This search covers 12 crystals that contain titanium. It looks for a transverse speed of sound of 2.80 km/s, within 0.09 km/s. Each run is a SevenNet-l3i5 calculation in SevenNet 0.13.0 for a single candidate. Known mean atomic masses of the candidates:

```
candidate    structure  mean atomic mass (u)
HfTiNb2C4         C2/m                 57.53
Zr4Ti4CdAg3       I4mm                 82.70
Li4ZrTiO6           C2                 21.90
Ti2NbVGe8         C222                 68.39
LaTi2TaO8        I-4m2                 45.30
BaTiO3             R3m                 46.64
TiCoIrSi2         Cmme                 71.04
ZrTi2Pb3O9       P-3m1                 63.50
TiAl2W3C2         P3m1                 84.67
TiIrRu2Si4          Pm                 69.32
TiTaNbN3          I4mm                 60.62
TiSiO4          I4_1md                 23.32
```

Earlier results for crystals that contain titanium show a trend. Those with a higher mean atomic mass mostly have a lower transverse speed of sound. This guides the choice of candidates.

First, ZrTi2Pb3O9 is tried. Its transverse speed of sound is 2.97 km/s.

The value lies above the target. So the next candidate should have a higher mean atomic mass. Ti2NbVGe8 is chosen, at 68.39 u. Its result is 2.86 km/s.

This is the crystal looked for. The search concludes.